### Target minimum direct gap for AlIn5N6 (Cm): search over pressure

At which pressure does the minimum direct gap of AlIn5N6 (Cm) reach 1.076 eV, within 0.010 eV? Calculations with GLLB-SC in GPAW 26.7.0 answer this. Structure relaxation was done separately, with PBEsol. Runs are possible only at 0, 2.5, 5, 7.5 and 10 GPa.

The search starts at 0 GPa with a result of 0.877 eV. The first run was made at an end of the range, and its value falls short of the target. This leaves settings on one side only, and 5 GPa, run next, gives 1.010 eV. From a straight line through the last two results, the target lies near 7.5 GPa. At 7.5 GPa, the closest available setting, the result is 1.069 eV. This meets the target 1.076 eV within the tolerance. The search ends here, after three runs.

The table below lists all runs described above, in the order in which they were made.

```
pressure (GPa)  minimum direct gap (eV)
0                                 0.877
5                                 1.010
7.5                               1.069
```